**Control of strain normal to the plane in BP (wurtzite) by biaxial strain in the (0001) plane**

Problem: determine the biaxial strain in the (0001) plane that gives BP (wurtzite) a strain normal to the plane of -0.062 % ± 0.007 %. Method: r2SCAN, as run in VASP 6.6.1. For this question, the available settings are -1, -0.5, +0.5 and +1 % only.

The search starts at +0.5 %. The result there is -0.039 %. Result so far: too high. Physical basis for the next step: a crystal that is stretched in a plane usually gets thinner across it. Next setting: +1 %, giving -0.076 %. No setting meets the target. The target of -0.062 % lies between the results for +0.5 % and +1 %, which are neighbouring settings, but neither result is within the tolerance. The closest is +1 %, with -0.076 %. A straight line between the two results reaches -0.062 % at about +0.81 %.